### A screen of crystals of space group R3m by longitudinal speed of sound

Which of 11 crystals of space group R3m has a longitudinal speed of sound of 8.301 km/s, within 0.200 km/s? The longitudinal speed of sound is calculated for one candidate at a time. The calculations use PET-OMAD-S in UPET.

The volume per atom of every candidate is known from earlier calculations. Here they are.

| candidate | volume per atom (Å³) |
|---|---|
| BaZnGaPt | 23.841 |
| B5As2PN2 | 10.026 |
| MgZn3HgS5 | 20.999 |
| Zn4CdSe4S | 22.790 |
| AgSbTeSe | 24.756 |
| Cs4SnTeS3 | 39.875 |
| AlGaSbAs | 25.622 |
| Mg2SeS | 24.281 |
| Ga2CS | 15.779 |
| SnPb6Te6Se | 32.353 |
| Y2Sc2AlN5 | 11.800 |

The choice is guided by earlier results. In crystals of space group R3m, the volume per atom and the longitudinal speed of sound mostly move in opposite directions. A larger volume per atom points to a lower longitudinal speed of sound. The first candidate is BaZnGaPt. Its longitudinal speed of sound comes out at 3.189 km/s. That is too low. So the next crystal should have a smaller volume per atom. The choice is B5As2PN2, with a volume per atom of 10.026 Å³. It gives 8.293 km/s. That is close enough to 8.301 km/s. So this crystal is the answer. It took two runs.